A wanted density among crystals of space group P3m1 that contain copper

Among 10 crystals of space group P3m1 that contain copper, the one with a density of 8.74 g/cm³, within 0.20 g/cm³, is sought. The density is calculated for one candidate at a time, with PBE in VASP.

For each candidate, the mean atomic mass is known in advance. The values are as follows.

```
candidate  mean atomic mass (u)
Zn2CuO3                      40
GaCuO2                       41
Zn5CuO6                      41
InNiCu                       79
AlCuO2                       31
AlCuNCl                      35
Cu4Te2SeS                    78
CaCu5O6                      38
In2Cu9Au                     83
InCuO2                       53
```

The choice is guided by earlier results for crystals of space group P3m1 that contain copper. In these, a higher mean atomic mass mostly went with a higher density.

First, InCuO2 is calculated. The result is 6.06 g/cm³.

The result is too low. A higher mean atomic mass is therefore sought. InNiCu is chosen (79 u), and it gives 8.87 g/cm³.

With this crystal, the search is complete after two runs.